We search 14 crystals of four elements for a band gap of 1.42 eV, within 0.10 eV, calculating one candidate at a time with LDA in VASP 6.6.1.

From earlier calculations, the formation energy of each candidate is already known, and the values are listed below.

| candidate | formation energy (eV/atom) |
|---|---|
| BaSrHf2O6 (Imm2) | -3.8130 |
| SrZrFe2O6 (P4/mmm) | -2.4271 |
| FeHgPd2O4 (C2/m) | -0.7963 |
| ScAlGa2N4 (Pm) | -1.2685 |
| Al2GaInO6 (P-3m1) | -2.7291 |
| MgZn2CdO4 (I4/mmm) | -1.8378 |
| RuMoSi3Ge (P4mm) | -0.3554 |
| Al4InBN6 (P3m1) | -1.1937 |
| TiMn2SnO6 (R3) | -2.1564 |
| HfWSe2S2 (P-6m2) | -0.9581 |
| ScSb3Te5Se (Pm) | -0.4254 |
| Zn5CdTe3Se3 (Cm) | -0.4897 |
| ZrTiSiGe (Pm) | -0.8362 |
| HfSi4Ge6Sn (C222) | 0.1657 |

Within crystals of four elements, those with a higher formation energy have in earlier results mostly shown a smaller band gap, so the formation energy serves as a guide when choosing among the candidates.

Beginning with Al2GaInO6, we find a band gap of 2.83 eV. The value is too high. A higher formation energy should help, so we take ScAlGa2N4, whose formation energy is -1.2685 eV/atom, and obtain 2.81 eV. The result is too high, so we pick HfSi4Ge6Sn, which has a higher formation energy of 0.1657 eV/atom. Its calculation gives 0.00 eV. Drawing a straight line through the last two results, we expect the target near a formation energy of -0.5591 eV/atom. The closest remaining candidate is Zn5CdTe3Se3 (-0.4897 eV/atom), which yields 0.60 eV. A straight line through the last two results puts the target at a formation energy of about -1.3854 eV/atom. Of the candidates left, Al4InBN6 comes nearest with -1.1937 eV/atom, and it gives 1.40 eV. The search is thus finished after five runs, since this crystal is the one we set out to find.